**Searching crystals of space group R3m that contain boron for a given mean nearest-neighbour distance**

The question: which of 9 crystals of space group R3m that contain boron has a mean nearest-neighbour distance of 1.947 Å, within 0.030 Å? We calculate the mean nearest-neighbour distance with PET-OMat-S in UPET, one candidate at a time.

Each candidate's mean atomic mass is known in advance, and the table lists it.

| candidate | mean atomic mass (u) |
|---|---|
| Al2B3N5 | 16 |
| Al2In2BN5 | 36 |
| Ga3InBBi5 | 138 |
| In5B2As3P4 | 67 |
| AlGa2BSb4 | 83 |
| ScGe3B3 | 42 |
| Al3GaBAs5 | 54 |
| Ga5B2N7 | 33 |
| AlBAs2 | 47 |

We can use a trend from earlier results. For crystals of space group R3m that contain boron, the mean nearest-neighbour distance is mostly larger where the mean atomic mass is higher. The first candidate is AlBAs2, and its mean nearest-neighbour distance comes out as 2.199 Å. Since the result is above the target, we pick Al2B3N5, with a lower mean atomic mass of 16 u. Result: 1.628 Å. By a linear estimate, the target should sit at a mean atomic mass near 33 u. So we try Ga5B2N7, whose mean atomic mass of 33 u is closest, and obtain 1.788 Å. Below the target, so we choose ScGe3B3, whose mean atomic mass of 42 u is higher, and obtain 1.968 Å. This crystal meets the target, and we stop after four runs.